### How the pressure controls the minimum direct gap of InAlSb2 (R3m)

The task is to find the pressure at which InAlSb2 (R3m) has a minimum direct gap of 0.44 eV, to within 0.01 eV, using calculations with PBE in VASP. Keep in mind that runs are available only at 0, 0.5, 1, 1.5 and 2 GPa, so the answer has to be one of these values.

As a starting point we take 0 GPa, and the result is 0.18 eV. Run one took an extreme setting and fell short. Settings on one side are all that is left. Trying 0.5 GPa gives 0.25 eV. A linear estimate from the last two runs puts the target at roughly 1.86 GPa. The nearest setting available is 2 GPa, which gives 0.44 eV. This meets the target of 0.44 eV within the tolerance, and the search is complete.

The table below lists every run described above, in the order in which it was carried out.

\begin{tabular}{lr}
\hline
pressure (GPa) & minimum direct gap (eV) \\
\hline
0 & 0.18 \\
0.5 & 0.25 \\
2 & 0.44 \\
\hline
\end{tabular}